**Target Young's modulus: a search among crystals of space group P3m1 that contain phosphorus**

Which of the 10 crystals of space group P3m1 that contain phosphorus has a Young's modulus of 55.03 GPa, to within 3.00 GPa? The Young's modulus is calculated for one candidate at a time with SevenNet-l3i5 in SevenNet. Values of volume per atom from earlier calculations are available for all candidates:

| candidate | volume per atom (Å³) |
|---|---|
| Ta2CrWP4 | 14.90 |
| In4AsP3 | 27.23 |
| AlInBiP | 30.16 |
| GaB2SbP2 | 16.41 |
| AlGa4InP6 | 21.75 |
| Ga3SbAsP | 24.46 |
| Al3SbAsP | 24.63 |
| In3SbAsP | 30.87 |
| Al8AsP7 | 21.14 |
| MgSnP2 | 25.81 |

For crystals of space group P3m1 that contain phosphorus, earlier calculations indicate that a lower Young's modulus mostly accompanies a larger volume per atom. The candidates are ranked accordingly. The search starts with Al8AsP7. Its Young's modulus comes out at 102.69 GPa. As the value exceeds the target, a crystal with a larger volume per atom is chosen next. This is MgSnP2, at 25.81 Å³, and the result is 55.95 GPa. That matches the target within the tolerance, and the search stops.